At which biaxial strain in the (0001) plane does Zr3NbC4 (R-3m) have a mean nearest-neighbour distance of 2.3172 Å, within 0.0020 Å? Calculations with PBEsol in VASP provide the answer. The calculations can only be run at the following settings: -1, 0, +1 and +2 %.

Our first run is at 0 %. It gives 2.2932 Å.

Our current result is too low. We know from physics that stretching a crystal usually moves its atoms apart. This points to +2 % as the next setting, and the calculation gives 2.3163 Å.

This is within the tolerance of the target, so the search ends here.